At which share of Ir replaced by Co does the density of Ir (fcc) come to 8.679 g/cm³, within 0.600 g/cm³? We answer this with calculations using PET-OMat-S in UPET. The setup permits runs at 0, 25, 50, 75 and 100 %. No intermediate or further settings enter the calculation.

Starting at 50 %, we find 16.535 g/cm³. The result exceeds the target. We test 0 % to learn which way the value moves and get 21.990 g/cm³.

The direction is wrong. We switch to the other side with a run at 75 %, which yields 12.940 g/cm³. Since the last step helps but does not reach the target, we move on to 100 % and find 9.005 g/cm³. That meets the tolerance, so no further run is needed.